## Crystals of space group P-6m2: a search by mean nearest-neighbour distance

We search 13 crystals of space group P-6m2 for one with a mean nearest-neighbour distance of 2.6181 Å, allowing 0.0300 Å either way. Each candidate is calculated on its own, with LDA in SIESTA. We already have the mean atomic mass for all candidates, as listed here:

| candidate | mean atomic mass (u) |
|---|---|
| Mo2Se3S | 76.8 |
| Al2CuAgO4 | 36.2 |
| Sn2SbCl | 98.7 |
| PtMoTe4 | 133.6 |
| TaNbC2 | 74.5 |
| B2PN | 16.7 |
| InCoSn2 | 102.8 |
| HgPbSe2 | 141.4 |
| ScIn3C3 | 60.8 |
| ScIn2Bi2As | 127.9 |
| TaNb2CN2 | 67.8 |
| Mg4Se3S | 45.8 |
| Hf2CN | 95.7 |

For crystals of space group P-6m2, a higher mean atomic mass mostly goes with a larger mean nearest-neighbour distance, as earlier results show. That helps us decide which candidate to try. We begin with Al2CuAgO4, and the result is 1.8971 Å. Since the result is too low, the next candidate should have a higher mean atomic mass. We take InCoSn2 (102.8 u) and get 2.6041 Å. We have found our crystal, so the search is finished.